The task is to find, among 8 films with (101) faces that contain oxygen, one whose ionisation energy equals 6.115 eV within 0.100 eV. Each candidate is calculated in turn with the unnamed code at the PBEsol level. Values of the mean nearest-neighbour distance are available for all candidates from earlier calculations. They are set out in the following table.

| candidate | crystal structure | film | mean nearest-neighbour distance (Å) |
|---|---|---|---|
| BeO(101) | P4_2/mnm | 9.3 Å | 1.5644 |
| TiO2(101) | I4_1/amd | 7.0 Å | 1.8479 |
| Ba3Sc2O6(101) | I4/mmm | 12.1 Å | 2.1800 |
| Zr5Se2O8(101) | – | 15 Å, Se at the surface | 2.1829 |
| ScVO4(101) | I4_1/a | 8.8 Å | 1.7722 |
| Ba3Lu2O6(101) | I4/mmm | 4.2 Å | 2.2178 |
| GdNbO4(101) | I4_1/a | 9.4 Å | 1.9421 |
| GeO2(101) | rutile | 12.1 Å | 1.8286 |

Earlier results for films with (101) faces that contain oxygen show that a larger mean nearest-neighbour distance mostly goes with a lower ionisation energy. This is used to guide the choice of candidates. The first candidate is TiO2(101), and its ionisation energy comes out as 7.669 eV. Too high a value calls for a larger mean nearest-neighbour distance, and Ba3Sc2O6(101), with 2.1800 Å, is calculated next, yielding 4.281 eV. A straight line through the last two results puts the target at a mean nearest-neighbour distance of about 2.0002 Å. Of the candidates left, GdNbO4(101) comes nearest, at 1.9421 Å. It gives 5.409 eV. On the basis of the results obtained and the rule by which the search was guided, the wanted crystal is expected to have a mean nearest-neighbour distance between 1.8479 Å and 1.9421 Å. No untried candidate falls within this range, and the search is therefore closed without a match. The closest result, 5.409 eV, was obtained for GdNbO4(101).